## Search over strain along [110] under uniaxial stress for the uniaxial stress of GeO2 (rutile)

Target: uniaxial stress of -4.2 GPa for GeO2 (rutile), within 0.8 GPa. Setting to vary: strain along [110] under uniaxial stress. Calculations with PBEsol in VASP. We can compute at -2, -1, +1 and +2 % and at no other settings.

Started at -2 %. Result: -9.0 GPa. -1 % is next, because more stretching needs more tensile stress and the value so far is too low. It gives -4.3 GPa. The result is within the tolerance. The search is finished after two runs.